**Screening crystals of two elements for density**

This entry seeks, among 12 crystals of two elements, one with a density of 9.8 g/cm³, within 0.5 g/cm³. The density is calculated for one candidate at a time with r2SCAN in VASP 6.6.1.

The table lists the candidates with their known mean atomic masses.

```json
[
  {"candidate": "FePt", "structure": "CsCl type", "mean atomic mass (u)": 125},
  {"candidate": "Ti3Ge", "structure": "Pm-3n", "mean atomic mass (u)": 54},
  {"candidate": "GaBi", "structure": "wurtzite", "mean atomic mass (u)": 139},
  {"candidate": "GaAs", "structure": "Pa-3", "mean atomic mass (u)": 72},
  {"candidate": "BeBr2", "structure": "P3_121", "mean atomic mass (u)": 56},
  {"candidate": "TaW3", "structure": "Fm-3m", "mean atomic mass (u)": 183},
  {"candidate": "InPd", "structure": "WC type", "mean atomic mass (u)": 111},
  {"candidate": "LiN3", "structure": "R-3m", "mean atomic mass (u)": 12},
  {"candidate": "Al2Rh", "structure": "antifluorite", "mean atomic mass (u)": 52},
  {"candidate": "MgF2", "structure": "rutile", "mean atomic mass (u)": 21},
  {"candidate": "NbMo2", "structure": "P-3m1", "mean atomic mass (u)": 95},
  {"candidate": "Ga3Ni2", "structure": "P-3m1", "mean atomic mass (u)": 65}
]
```

The choice is guided by earlier results for crystals of two elements: those with a higher mean atomic mass mostly have a higher density. Starting with BeBr2 gives 3.6 g/cm³. The value is below the target. A candidate with a higher mean atomic mass, FePt at 125 u, gives 14.7 g/cm³. On a straight line through the previous two results, the target falls at a mean atomic mass of about 95 u. Next is NbMo2 (95 u), giving 9.7 g/cm³. The search ends here, since this crystal meets the target of 9.8 g/cm³.